This search asks at which share of Se replaced by Te Ga4Se3S (Cm) reaches a mean nearest-neighbour distance of 2.454 Å, within 0.004 Å. MACE 0.3.16 with MACE-MPA-0+D3(BJ) supplies the values. The available runs use 0, 33.3, 66.7 and 100 %, and nothing lies in between.

We start at 0 % and obtain 2.415 Å. The search starts at the end of the available range, but the value there is too low. As a result, every remaining candidate lies on one side, and 33.3 % comes next. It yields 2.446 Å. The value moves toward the target without reaching it. A run further on, at 66.7 %, returns 2.464 Å. The target of 2.454 Å lies between the results for 33.3 % and 66.7 %, two neighbouring settings, but neither result falls within the tolerance. The closest is 33.3 %, with 2.446 Å. A straight line between the two results reaches the target at about 48 %.